Calculations with MACE-MPA-0 in MACE, made for one candidate at a time, are used to identify which of 12 crystals of space group I-4m2 has a maximum zone-centre phonon frequency without LO shift of 438.8 cm⁻¹, within 30.0 cm⁻¹. Values of the mean nearest-neighbour distance, taken from earlier calculations, are shown for every candidate in the table.

\begin{tabular}{lr}
\hline
candidate & mean nearest-neighbour distance (Å) \\
\hline
Sc2GeS4 & 2.5672 \\
HfTiSiGeO8 & 1.7574 \\
Ni3Pd3Sb2 & 2.6832 \\
VRuN & 1.9715 \\
LuNbSi2O8 & 1.7288 \\
La2Zr3ZnO10 & 2.1201 \\
CaZn2O3 & 2.0656 \\
Cd5TeSe2S2 & 2.6621 \\
Al3AsP2 & 2.3967 \\
TaSi2BiO8 & 1.7536 \\
Al4GaSb2As3 & 2.5379 \\
In5As2P3 & 2.6096 \\
\hline
\end{tabular}

Previous results show a trend within crystals of space group I-4m2: a larger mean nearest-neighbour distance mostly goes with a lower maximum zone-centre phonon frequency without LO shift. The search uses this to choose.

First in line is In5As2P3. Its calculated maximum zone-centre phonon frequency without LO shift is 313.4 cm⁻¹. Since the result falls short of the target, the next candidate is Al3AsP2, with a smaller mean nearest-neighbour distance of 2.3967 Å. Its result is 427.5 cm⁻¹. The result matches the target of 438.8 cm⁻¹ within the tolerance, so this is the crystal that was looked for.